Searching crystals that contain selenium for a desired Debye temperature

Our target is a Debye temperature of 164.0 K, within 7.0 K, among 10 crystals that contain selenium. Candidates are calculated one at a time with PET-OMAD-S in UPET.

We start from the mean nearest-neighbour distance values of the candidates, which earlier calculations have already provided.

| candidate | mean nearest-neighbour distance (Å) |
|---|---|
| BeCd3Se2S2 (P3m1) | 2.40 |
| LuTlSe2 (R-3m) | 2.91 |
| Mg2Cd2Se3S (Cm) | 2.53 |
| NaLi7Se4 (P-43m) | 2.60 |
| Ge6Te2Se3S (Pm) | 2.68 |
| MgZn2TeSe2 (P3m1) | 2.49 |
| Ga4Cu2P2Se3S (C2) | 2.33 |
| MgAg2SnSe4 (I-42m) | 2.58 |
| Be5CdSe6 (P3m1) | 2.25 |
| Cd4Te2SeS (Pm) | 2.63 |

Among crystals that contain selenium, a larger mean nearest-neighbour distance has mostly gone together with a lower Debye temperature in earlier results. This trend guides which candidate we try next. The search starts with Ga4Cu2P2Se3S, which gives 317.1 K. To bring the result down, we pick a crystal with a larger mean nearest-neighbour distance, namely Ge6Te2Se3S (2.68 Å), and obtain 237.8 K. Being above the target, this calls for a candidate with a larger mean nearest-neighbour distance. LuTlSe2, at 2.91 Å, gives 168.4 K. That result lies within the tolerance, which makes this crystal the one sought. The search took three runs in total.